The objective is to find, among 10 crystals of space group F-43m, a crystal whose formation energy is -0.879 eV/atom within 0.040 eV/atom. Each candidate is calculated separately with PBE in GPAW.

The table below lists the known mean atomic mass for each candidate.

| candidate | mean atomic mass (u) |
|---|---|
| ScNbFe4 | 60.2 |
| NaIO4 | 35.6 |
| Fe5NiO8 | 33.3 |
| GaNiPtRe | 127.4 |
| FeMo4Se8 | 82.4 |
| SrTiSnPbSe6 | 93.5 |
| CuAgPtSn | 121.3 |
| InAuPtSn | 156.4 |
| CuSO4 | 26.6 |
| TiCu2Ag | 70.7 |

Among crystals of space group F-43m, a higher mean atomic mass has in earlier results mostly gone with a higher formation energy. The choice of candidates is guided accordingly.

1. For CuAgPtSn, the first candidate, the calculated formation energy is -0.111 eV/atom.
2. Since the result exceeds the target, the next candidate should have a lower mean atomic mass. This is NaIO4 (35.6 u), which gives -0.255 eV/atom.
3. The result lies above the target, so CuSO4 is taken next because of its lower mean atomic mass of 26.6 u. It gives -0.876 eV/atom.

This is the crystal in question, and no further candidates are examined.